### Finding the biaxial strain in the (0001) plane at which NbMo3C2N2 (P3m1) reached a chosen density

The task was to find the biaxial strain in the (0001) plane that brought the density of NbMo3C2N2 (P3m1) to 8.152 g/cm³, within 0.020 g/cm³. Each run was an r2SCAN calculation done in VASP. We could only run calculations at 0, +1.2, +2.4 and +3.6 %, so we limited the search to these settings.

We started at 0 % and got 8.588 g/cm³. At this point the value was too high. We knew that stretching a crystal usually lowers its density, so we chose +1.2 % as the next setting, on the side that this pointed to. It gave 8.439 g/cm³. Using a linear estimate from the last two runs, we expected the target at about +3.5 %. The run at +3.6 %, the nearest available setting, gave 8.148 g/cm³. This met the target of 8.152 g/cm³ within the tolerance, so we stopped.